### Biaxial strain in the (0001) plane needed for the target in-plane stress of CoCu (P3m1)

We look for the biaxial strain in the (0001) plane at which CoCu (P3m1) has an in-plane stress of 1.8 GPa, within 0.4 GPa. All runs use PET-OMat-S in UPET 0.3.1. The available settings are limited to -1, -0.5, +0.5 and +1 %.

The first run, at −1 %, gives −4.0 GPa. The value so far is too low. Since more stretching needs more tensile stress, the next run used −0.5 %, which gave −1.9 GPa. A linear estimate from the last two runs puts the target near +0.38 %. We run at +0.5 %, the closest available setting, and get 1.7 GPa. This is within tolerance of the target, so the search ends.